To find which of 10 crystals of space group Pmmm reaches a volume per atom of 11.998 Å³ to within 0.100 Å³, candidates were calculated in turn using AM05 as implemented in VASP 6.6.1. For all candidates, the mean atomic mass is known beforehand, as shown below.

| candidate | mean atomic mass (u) |
|---|---|
| AlCuAgPt | 98 |
| NbPtSi2 | 86 |
| CuPt3 | 162 |
| TaGaNi3Cu3 | 77 |
| Ti2NbRu4W | 97 |
| Ta3W5 | 183 |
| Hf2Pb2N3F3 | 87 |
| AlAgPtRh | 108 |
| MnNiPdPt | 104 |
| Hf4Ti2SiGeO16 | 49 |

The choice was guided by earlier results for crystals of space group Pmmm, in which a higher mean atomic mass usually accompanied a larger volume per atom.

1. Starting with AlAgPtRh, the calculation gives a volume per atom of 14.518 Å³.
2. As the value is above the target, Hf4Ti2SiGeO16 is chosen next for its lower mean atomic mass of 49 u, and it gives 10.953 Å³.
3. According to a linear estimate, the target corresponds to a mean atomic mass of about 66 u. The candidate closest to this among those left is TaGaNi3Cu3 (77 u), with a result of 12.014 Å³.

This crystal is therefore the one that was sought, and the search ended there.